# The biaxial strain in the (100) plane that gives VW4Si7Ge3 (Cm) a chosen density

At which biaxial strain in the (100) plane does the density of VW4Si7Ge3 (Cm) reach 10.02 g/cm³? A deviation of 0.03 g/cm³ is allowed. The runs use PET-OMat-S in UPET 0.3.1. The settings at which a calculation may be performed are restricted to -3.6, -2.4, -1.2 and 0 %.

A first calculation at 0 % gives 9.46 g/cm³.
So far the result was too low. It is known that stretching a crystal usually lowers its density. That pointed to -1.2 % as the next setting. The run gave 9.64 g/cm³.
A linear estimate puts the target near -3.7 %. The nearest setting available is -3.6 %. There the result is 10.00 g/cm³.
The value is close enough to the target. No further runs are needed.